Calculations with vdW-DF in SIESTA 5.4.2 are used to find out at which share of Zn replaced by Cd the gap between filled and empty levels of ZnTe (zinc blende) equals 1.344 eV, to within 0.007 eV. The crystal structures used here were relaxed beforehand with HSE06. The set of settings for which runs can be carried out is fixed to 0, 3.7, 6.25 and 12.5 %.

At 12.5 %, the first calculation gives 1.204 eV. The first run used the setting at one end of the available range, and its result was too low. Only settings on one side of it remain, so the next run uses 6.25 %, which gives 1.286 eV. The last step helped without going far enough, so the search goes on to 3.7 %. There the result is 1.298 eV. The direction was right, and the next run goes further along it, to 0 %. The result there is 1.340 eV. That is close enough to the target of 1.344 eV, and the search stops after four runs.